We want the volume per atom of SrSiO3 (cubic perovskite) at 9.869 Å³, within 0.030 Å³, and need the pressure that gets us there. Method: PET-OMat-S, program: UPET. The available settings are limited to 0, 5, 10 and 15 GPa, and the answer must be sought among these.

Run 1 at 0 GPa gives 10.085 Å³.

With the value too high and knowing that pressure lowers the volume per atom, we step over to 5 GPa. That run gives 9.849 Å³. That is within the tolerance, so the search stops here after two runs.